Which biaxial strain in the (001) plane gives PrCo2Si2 (I4/mmm) a mean nearest-neighbour distance of 2.4544 Å, within 0.0020 Å? Calculations with PBE in VASP will tell us. Before guessing, remember that the setting can only be -1.6, -0.8, +0.8 and +1.6 %, because those are the runs we are able to do.

We start at -1.6 % and get 2.4311 Å.
Here is the reasoning. The value is too low, and stretching a crystal usually moves its atoms apart. Following that, we pick +0.8 % and get 2.4540 Å.
So we are within the tolerance of the target and can stop here.